Calculations with r2SCAN in VASP, one candidate at a time, are to find which of 14 films that contain nitrogen has a minimum direct gap of 3.26 eV within 0.10 eV.

The mean nearest-neighbour distance of each candidate, known from earlier calculations, is listed below.

```
candidate       crystal structure    film  mean nearest-neighbour distance (Å)
Si3N4(0001)                P6_3/m   5.9 Å                                 1.65
YScInN3(010)                 Imm2   7.0 Å                                 2.29
Sc2AlN3(001)                 C2/m   5.9 Å                                 1.95
Ge3N4(0001)                P6_3/m   7.7 Å                                 1.79
Sc5GaN6(010)                 C2/m  14.1 Å                                 2.14
NaCNO(11-20)                  R3m   8.6 Å                                 1.49
AlGaPN(11-20)                P3m1   5.2 Å                                 1.98
Al3SbPN(010)                   Cm   5.4 Å                                 2.08
ScGaN2(11-20)                P3m1   6.7 Å                                 1.93
Mg3BN3(110)                P4/mmm   6.5 Å                                 1.74
Si2N2O(010)                Cmc2_1   5.5 Å                                 1.63
GaAlN2(11-20)                P3m1   7.9 Å                                 1.86
Al2GaInN4(010)                 Cm   4.8 Å                                 1.87
Sc3AlN4(11-20)               R-3m   7.8 Å                                 2.08
```

Among films that contain nitrogen, a larger mean nearest-neighbour distance has mostly come with a smaller minimum direct gap in earlier results, which guides the selection.

The first candidate is Si3N4(0001), with a minimum direct gap of 2.78 eV. Since the result is too low, Si2N2O(010) is taken next, with its smaller mean nearest-neighbour distance of 1.63 Å. It gives 3.31 eV. The target of 3.26 eV is met by Si2N2O(010), with 3.31 eV.